To find which of 11 crystals of space group Pnma reaches a density of 5.9 g/cm³ within 0.2 g/cm³, the candidates are calculated one after another with CP2K at the PBEsol level.

The following table records the mean atomic mass, already known for every candidate.

```
candidate	mean atomic mass (u)
TiO2	26.6
LuGaO3	58.5
SnS	75.4
NiSi	43.4
RuSi	64.6
PtSi	111.6
TiNiSi	44.9
Cs2O	93.9
PdSn	112.6
RuAs	88.0
PdSi	67.3
```

Earlier results for crystals of space group Pnma point to a common trend: where the mean atomic mass is higher, the density is mostly higher as well. This relation guided the choice of candidates.

1. The search starts with PtSi, for which the calculation gives 12.4 g/cm³.
2. Too high a result leads next to TiNiSi, whose mean atomic mass of 44.9 u is lower, and the calculation gives 5.8 g/cm³.

This crystal is therefore the one that was sought, and the search ended there.